Among 13 crystals of four elements, we look for one with a mean nearest-neighbour distance of 2.52 Å, within 0.04 Å. Each candidate is calculated in turn, using PBEsol in Quantum ESPRESSO. For each candidate the mean atomic mass is known in advance, as shown in the following table.

| candidate | structure | mean atomic mass (u) |
|---|---|---|
| RbCaInP2 | P-4m2 | 60.5 |
| Hf2SiPbO8 | I-4m2 | 60.0 |
| Li2TaNbO6 | R-3 | 38.4 |
| HfZn4SiO8 | I-4 | 42.6 |
| ScAl2BiO6 | R3 | 40.4 |
| K2NbSbO6 | P4/mmm | 38.9 |
| CaGaSiH | P3m1 | 34.7 |
| GaSiPbH | P3m1 | 76.5 |
| Sr2HfRuO6 | I4/m | 55.1 |
| KCuH2O2 | C2 | 22.8 |
| ZrHfV2Re2 | Imm2 | 124.0 |
| Ba2NbAlO6 | Fm-3m | 49.1 |
| BaCoNiAs2 | I-4m2 | 81.0 |

In earlier results for crystals of four elements, candidates with a higher mean atomic mass have mostly had a larger mean nearest-neighbour distance, which points the search in a useful direction.

The search begins with Li2TaNbO6, which gives 1.98 Å.

Too low. The next candidate, GaSiPbH, has a higher mean atomic mass (76.5 u) and gives 2.09 Å.

The result lies below the target. We therefore move to ZrHfV2Re2, with a higher mean atomic mass of 124.0 u, and obtain 2.73 Å.

The result lies above the target. We therefore move to BaCoNiAs2, with a lower mean atomic mass of 81.0 u, and obtain 2.53 Å.

This result is within the tolerance of the target value, so the search stops, having needed four runs.